**Search over shear strain between [100] and [001] for a target band gap of AlGa2N3 (I-4m2)**

For AlGa2N3 (I-4m2), the shear strain between [100] and [001] is sought at which the band gap equals 3.764 eV to within 0.008 eV. The runs were made in GPAW with HSE06@PBE. The crystal structures had been relaxed with PBEsol before these calculations were made. Calculations can be carried out only at the following settings: 0, +1.5, +3 and +4.5 %.

A first run was made at +4.5 %, giving 3.607 eV.

As the value from the first run, made at the edge of the available settings, was too low, only settings on one side are left to be considered. The run with +3 % gives 3.679 eV.

Drawing a straight line through the last two results gives about +1.2 % for the target. At +1.5 %, the nearest setting available, 3.735 eV was found.

The next run was made further along, at 0 %, because the last step had not gone far enough. It gave 3.762 eV.

As the target is reached within the tolerance, the search is stopped. Four runs were made in all.

The table below lists every run described above, in chronological order.

| strain (%) | band gap (eV) |
|---|---|
| 4.5 | 3.607 |
| 3 | 3.679 |
| 1.5 | 3.735 |
| 0 | 3.762 |